Search over pressure for the target band gap of SiGeSn2 (P-4m2)

The task is to determine the pressure that brings the band gap of SiGeSn2 (P-4m2) to 0.273 eV within 0.010 eV. All runs use r2SCAN+SOC in VASP. Only the settings 0, 1.5, 3, 4.5 and 6 GPa can be run.

Run 1 at 0 GPa: 0.173 eV.

The extreme setting used first gave a value below the target, so the search continues on one side only, with 1.5 GPa. The result is 0.237 eV.

By a linear estimate, the target lies at about 2.3 GPa. Running at the nearest available setting, 3 GPa, gives 0.294 eV.

The results for the adjacent settings 1.5 GPa and 3 GPa enclose 0.273 eV, yet each lies outside the tolerance. The closest result belongs to 3 GPa and amounts to 0.294 eV. Joining the two results by a straight line gives an estimate of about 2.4 GPa for the target.